**Searching among crystals of space group R3m for a prescribed band gap**

Calculations with PBEsol in CP2K are performed on one candidate at a time to find which of 13 crystals of space group R3m has a band gap of 1.3 eV, within 0.1 eV. Earlier calculations provide the mean nearest-neighbour distance for each candidate, as summarized below.

```
candidate,mean nearest-neighbour distance (Å)
AlGa4As2P3,2.387
Sr2LiPt,2.867
Al2GaIn2P5,2.403
HfNb2V2N5,2.130
RbBrO3,1.976
Ge4Te3Se,2.764
Zn4CdSe2S3,2.378
Ga2CdO4,1.969
Tl3AsS3,2.610
Hf2Si3Ge3C2,2.173
CaTiO3,1.986
KAsCO,1.774
Sr2HgPt,3.002
```

Among crystals of space group R3m, a larger mean nearest-neighbour distance has been found in earlier results to go mostly with a smaller band gap, and the selection was guided accordingly. For Ge4Te3Se, the first crystal calculated, the band gap comes out as 0.2 eV. The value is too low, and AlGa4As2P3, having a smaller mean nearest-neighbour distance of 2.387 Å, is therefore examined. It gives 0.9 eV. From a straight line through the last two points, the target is expected near a mean nearest-neighbour distance of 2.172 Å. Among those remaining, Hf2Si3Ge3C2 (2.173 Å) is nearest, and its calculation gives 0.0 eV. The value for Hf2Si3Ge3C2 does not follow the rule of thumb and lies further from the target. Other factors besides the mean nearest-neighbour distance must therefore play a role, and the search goes on. To raise the result, a crystal with a smaller mean nearest-neighbour distance is selected: Ga2CdO4 (1.969 Å). Its calculation yields 1.3 eV. This crystal meets the target within the tolerance and is thus the one being looked for.